Candidates: 11 crystals of three elements. Wanted: a maximum zone-centre phonon frequency without LO shift of 318.8 cm⁻¹, allowing 30.0 cm⁻¹. Each is calculated in turn with PET-MAD-S 1.6 in UPET.

Before starting, the mean atomic mass of each crystal is available, as follows.

| candidate | structure | mean atomic mass (u) |
|---|---|---|
| CuAuSn8 | C222 | 121.02 |
| Al3Ga2As5 | R3m | 59.50 |
| W3MoO12 | P4/mmm | 52.47 |
| Hf2Ti3C5 | R-3m | 56.06 |
| LiAuS | P6_3/mmc | 78.66 |
| YNbSi2 | Pmn2_1 | 59.50 |
| Mg3Hg2Te5 | I-4m2 | 111.21 |
| LaRhSi3 | I4mm | 65.22 |
| HfTi3C4 | Pmmm | 46.27 |
| ZnSiO3 | R3c | 28.29 |
| Re3MoO12 | P4/mmm | 52.91 |

Within crystals of three elements, earlier results suggest that a higher mean atomic mass mostly means a lower maximum zone-centre phonon frequency without LO shift. Candidates picked with that in mind.

First candidate: LiAuS, maximum zone-centre phonon frequency without LO shift 246.2 cm⁻¹. Too low, so next a crystal with a lower mean atomic mass: LaRhSi3 (mean atomic mass 65.22 u), which gives 338.7 cm⁻¹. Match found: this is the crystal that was looked for. Search closed.